At what biaxial strain in the (001) plane does Na3SbSe4 (I-43m) get a minimum direct gap of 0.908 eV, within 0.007 eV? Calculations with PBE in FLEUR answer that. As for the grid, it covers -2.4, -1.2, 0, +1.2 and +2.4 % and nothing in between, since no other settings could be run.

Starting at +2.4 %, the result is 0.991 eV. With the first run at the end of the range already too high, the search could only move one way. Running +1.2 % gave 0.971 eV. The last two results, joined by a straight line, hit the target at roughly -2.6 %. So next is -2.4 %, giving 0.849 eV. Linearly, the last two runs point to about -0.7 %. I used -1.2 %, the nearest setting, and got 0.903 eV. That matches 0.908 eV within tolerance, so the search is done.